Search over strain along [0001] under uniaxial stress for a target volume per atom in Al2InAs3 (P3m1)

For Al2InAs3 (P3m1), runs with PBEsol in the unnamed plane-wave code search for the strain along [0001] under uniaxial stress that brings the volume per atom to 24.63 Å³, within 0.02 Å³. Sampling is restricted to 0, +0.8, +1.6 and +2.4 %, with nothing in between.

With 0 % as the starting point, the value is 24.52 Å³.
Next is +0.8 %, chosen because stretching a crystal usually gives it more volume and the value so far is too low. It gives 24.63 Å³.
The target of 24.63 Å³ is met within the tolerance, and the search is complete after two runs.